### Finding a wanted effective hole mass among crystals that contain nitrogen

Question: which of 11 crystals that contain nitrogen has an effective hole mass of 0.18 mₑ, within 0.01 mₑ? The effective hole mass is calculated with optB88-vdW in SIESTA 5.4.2, one candidate at a time. Relaxation of the structures was done earlier with PBE, not with the method used here. Earlier calculations already provide the minimum direct gaps of the candidates, shown here:

| candidate | structure | minimum direct gap (eV) |
|---|---|---|
| ZnSiN2 | R3m | 0.77 |
| Sc4In3N7 | C2/m | 1.73 |
| Y4AlN5 | R-3m | 1.03 |
| YScGa2N4 | R3m | 1.13 |
| Ga4InN5 | R3m | 0.63 |
| Ga2InBN4 | Pm | 1.30 |
| ScIn5N6 | Pmm2 | 0.31 |
| ScAlGa2N4 | R3m | 1.95 |
| ScGa2BN4 | Pm | 2.30 |
| Sc4InN5 | C2/m | 1.39 |
| Ga2BAsN4 | Pm | 1.67 |

For crystals that contain nitrogen, earlier results suggest that the effective hole mass is mostly larger where the minimum direct gap is larger, so the choice follows the minimum direct gap.

First candidate: Y4AlN5, with an effective hole mass of 0.40 mₑ. This is too high. The next candidate should have a smaller minimum direct gap. Ga4InN5, at 0.63 eV, gives 0.38 mₑ. To come down, the next choice is ScIn5N6, whose minimum direct gap of 0.31 eV is smaller. It gives 0.18 mₑ. The result meets the target of 0.18 mₑ, which ends the search with this crystal.